Required share of In replaced by Ga for a given film height of InSe (single layer)

I want to know at what share of In replaced by Ga the film height of InSe (single layer) comes to 5.26 Å, within 0.03 Å, and I determine this from PBEsol calculations run in VASP. For this check, calculations are possible at 0, 16.7, 50, 83.3 and 100 % only, and I cannot add intermediate settings.

My first setting was 83.3 %, which gives 4.87 Å. This is below the target, but one run alone does not show the trend. The second run, at 50 %, gives 5.08 Å. A linear estimate from the last two points puts the target near 21 %. I ran the closest setting, 16.7 %, and got 5.25 Å. That is within tolerance, so I stopped there.